The question is which of 9 crystals of space group C2/m that contain tungsten has a formation energy of -0.0953 eV/atom, within 0.0200 eV/atom. It is answered by calculating the formation energy of the candidates one by one, with MACE-MPA-0 in MACE 0.3.16. The mean nearest-neighbour distance of each candidate is known from earlier calculations and is listed in the following table.

```
candidate  mean nearest-neighbour distance (Å)
Zr2W3Si4                                  2.63
TaW3Si8                                   2.62
WAs2                                      2.58
W2MoSi6                                   2.61
WP2                                       2.40
TiW4                                      2.73
FeNiW4B4                                  2.10
CrWB8                                     1.84
NiPtW2                                    2.70
```

Earlier results for crystals of space group C2/m that contain tungsten show that those with a larger mean nearest-neighbour distance mostly have a higher formation energy. This is used to guide the choice of the next candidate. The first candidate is FeNiW4B4, for which a formation energy of -0.4405 eV/atom is obtained. A larger mean nearest-neighbour distance should bring the value up, so TaW3Si8 is chosen, with 2.62 Å. Its result is -0.3709 eV/atom. The value is too low. The next candidate is therefore TiW4, whose mean nearest-neighbour distance of 2.73 Å is larger, and -0.0821 eV/atom is found for it. Since the result is close enough to the target, -0.0953 eV/atom, this crystal is taken as the answer.